The target is a density of 3.32 g/cm³ for AlN (zinc blende), with a tolerance of 0.01 g/cm³. We vary the share of Al replaced by Sc and calculate each setting with PET-OMat-S in UPET. For this question the available settings are 0, 25, 50, 75 and 100 %. Intermediate values cannot be run.

Our starting point is 25 %, which gives 3.25 g/cm³.

The value is below the target. With only one point we cannot tell the direction, so we try 0 % next and get 3.19 g/cm³.

A straight line through the last two runs reaches the target at about 54 %. The nearest available setting is 50 %, which gives 3.30 g/cm³.

The last step went the right way but not far enough, so we go on to 100 %. It gives 3.34 g/cm³.

A linear estimate from the last two runs puts the target near 75 %. We run at 75 %, the closest setting available, and get 3.32 g/cm³.

The result lies within the tolerance, which completes the search after five runs.